Finding the shear strain between [11-20] and [1-100] that gives La2SO2 (P-3m1) a chosen band gap

Task: find the shear strain between [11-20] and [1-100] at which La2SO2 (P-3m1) has a band gap of 2.957 eV, give or take 0.009 eV. Each run uses PBE in Elk. We can only run the calculations at 0, +2.25, +4.5 and +6.75 %.

We start at 0 %. The result is 3.065 eV. Starting at an extreme setting gave a value that was too high. Only one direction is now open. The next run uses +2.25 % and returns 3.031 eV. A straight line through the last two runs reaches the target at about +7.1 %. The nearest setting available is +6.75 %. It gives 2.886 eV. A linear estimate from the last two points puts the target near +4.5 %. We run at +4.5 %, the closest setting on offer, and get 2.963 eV. The target is met, so the search finishes.